The target was a Debye temperature of 284.80 K for GaAs (zinc blende), within 4.00 K, reached by varying the share of As replaced by Sb. The calculations used PBEsol in the unnamed plane-wave code. Runs were possible only at 0, 25, 50, 75 and 100 %.

The first run, at 0 %, gave 333.17 K. An initial value above the target, obtained at the limit of the range, left settings on only one side to try. Next was 50 %: 285.68 K. With 285.68 K at 50 %, the target of 284.80 K was reached after two runs.